# Target density of Ga2O3 (C2/m) and the strain along [010] under uniaxial stress that yields it

For Ga2O3 (C2/m), we vary the strain along [010] under uniaxial stress until the density matches 5.716 g/cm³ within 0.007 g/cm³. All runs use SevenNet-l3i5+D3(BJ) in SevenNet 0.13.0. The available settings are limited to -3, -1.5, 0, +1.5 and +3 %.

The search begins at 0 %, which gives 5.787 g/cm³. The current value is too high. Since stretching a crystal usually lowers its density, the next run uses +3 % and gives 5.716 g/cm³. We reach the target at +3 % with 5.716 g/cm³, using two runs altogether.